Crystals of four elements: looking for a chosen band gap

Among 11 crystals of four elements I want to find one with a band gap of 0.5 eV, within 0.1 eV. The band gap is computed with PBEsol in CP2K for one candidate after another. The crystal structures had been relaxed beforehand with a different method, r2SCAN. For every candidate the mean atomic mass is known in advance, as the following table shows.

| candidate | structure | mean atomic mass (u) |
|---|---|---|
| NaHf2FeO6 | Amm2 | 53.18 |
| TiTa3Nb2C3 | Cm | 90.28 |
| ScPb2PO6 | P4/mmm | 58.63 |
| Zr3Ti3SiGe2 | P-62m | 65.62 |
| Al5AsP3N | Imm2 | 31.68 |
| YScGa2O6 | P-3m1 | 36.93 |
| TaNbCo2Ru2 | Imm2 | 98.98 |
| ZrV2CN2 | Imm2 | 38.86 |
| TaVIr2O8 | Cmm2 | 62.03 |
| CoNiSiGe | Pmm2 | 54.59 |
| YSc2In2N5 | C2/m | 47.85 |

Within crystals of four elements, earlier results point to a trend: the mean atomic mass and the band gap mostly move in opposite directions. I choose the next candidate with this in mind.

My first choice is TaNbCo2Ru2, with a result of 0.0 eV. That is too low, so I turn to a crystal with a lower mean atomic mass: Zr3Ti3SiGe2, at 65.62 u. It gives 0.0 eV. Too low, then. I move to NaHf2FeO6, whose mean atomic mass is lower at 53.18 u, and get 0.6 eV. This is close enough to the target of 0.5 eV, so I stop here with this crystal after three runs.